This entry determines the share of Se replaced by S at which the volume per atom of BeSe (zinc blende) reaches 17.238 Å³, within 0.100 Å³, using r2SCAN calculations in the unnamed plane-wave code. The data cover the settings 0, 25, 50, 75 and 100 % and no others.

The first run, at 25 %, gives 16.472 Å³.

Too low, and with only one point the trend is unknown. A run at 75 % gives 15.088 Å³.

With the previous step in the wrong direction, the run at 0 % follows and returns 17.194 Å³.

The search is complete after three runs, since the result lies within the tolerance.

All runs are collected in the following table, in the order carried out.

| share replaced (%) | volume per atom (Å³) |
|---|---|
| 25 | 16.472 |
| 75 | 15.088 |
| 0 | 17.194 |